Finding a crystal with a set minimum optical phonon frequency among crystals of two elements

We search 10 crystals of two elements for a minimum optical phonon frequency of 100.5 cm⁻¹ within 4.0 cm⁻¹, calculating each candidate separately with HISS in the unnamed code.

Each candidate already has a volume per atom from earlier calculations. The table collects these values.

| candidate | structure | volume per atom (Å³) |
|---|---|---|
| MoN | P6_3/mmc | 9.7 |
| AgPt3 | Cu3Au type | 15.4 |
| TiS2 | rutile | 19.3 |
| Au3N | ReO3 type | 19.4 |
| SnS | Pnma | 25.3 |
| MoP | P6_3/mmc | 13.9 |
| Cu2Ru | CdI2 type | 12.5 |
| Au2Pt | Immm | 16.6 |
| TiSe2 | P4_2/mnm | 22.4 |
| PtRh2 | Immm | 13.9 |

This trend holds for crystals of two elements in earlier results: as the volume per atom gets larger, the minimum optical phonon frequency mostly gets lower. It guides which candidate comes next. For MoN, the first candidate, the calculation yields 132.3 cm⁻¹. To bring the value down, the next candidate is Cu2Ru, with a larger volume per atom of 12.5 Å³. It gives 101.7 cm⁻¹. This crystal meets the target, and the search ends.